Among 14 films with (001) faces that contain oxygen, a crystal with a band gap of 2.923 eV within 0.100 eV is sought. The candidates are calculated one after another with PBEsol in VASP. As a starting point, the mean nearest-neighbour distance of each candidate, as determined in earlier calculations, is shown below.

```
candidate,crystal structure,film,mean nearest-neighbour distance (Å)
WPbO4(001),I4_1/a,6.0 Å,1.9295
LiAlO2(001),P4_12_12,9.4 Å,1.7675
Ca2CuO3(001),–,"12 Å, Ca at the surface",2.0539
CdO(001),rock salt,14.1 Å,2.3486
Al2Ge2O7(001),C2/c,13.7 Å,1.7475
GeO2(001),Pbcn,9.6 Å,1.7967
CaMgO4(001),P2_1/c,7.7 Å,1.7243
RbTcO4(001),I4_1/a,13.1 Å,1.9105
AuO2(001),–,"7 Å, Au at the surface",2.0861
AgAsO2(001),C2,6.3 Å,1.8980
MoO2(001),P4_2/mnm,7.9 Å,1.9004
BaO(001),rock salt,14.0 Å,2.6538
ScAlO3(001),Pnma,9.8 Å,1.9146
ZrO2(001),rutile,8.1 Å,2.0064
```

Among films with (001) faces that contain oxygen, a larger mean nearest-neighbour distance has been found in earlier results to go mostly with a smaller band gap, and the selection was guided accordingly.

The search is begun with LiAlO2(001), giving 3.805 eV. The value is too high, and ScAlO3(001), having a larger mean nearest-neighbour distance of 1.9146 Å, is therefore examined. It gives 3.597 eV. A straight line through the last two results places the target at a mean nearest-neighbour distance of about 2.3913 Å. Of the remaining candidates, CdO(001) comes nearest (2.3486 Å) and gives 0.000 eV. Linear estimation based on the previous two results points to a mean nearest-neighbour distance of about 1.9959 Å. Accordingly, ZrO2(001), with 2.0064 Å, is calculated next, giving 3.015 eV. The target of 2.923 eV is reached within the tolerance, and the search was completed after four runs with this crystal.